**The lattice parameter a of Ag2F (CdI2 type) as a function of share of F replaced by O: search for the target value**

For Ag2F (CdI2 type), the share of F replaced by O giving a lattice parameter a of 3.1218 Å within 0.0090 Å is located with r2SCAN calculations in VASP. Results can be obtained at 0, 25, 50, 75 and 100 % and at no intermediate or additional settings.

Starting at 50 %, the result is 3.1020 Å.

Since the result is too low and one run does not show the direction, 0 % is tried next. The result is 2.9958 Å.

The last step went the wrong way, so 75 %, on the other side, is tried next. It gives 3.1258 Å.

This result lies within the tolerance of the target value, so no further runs were made.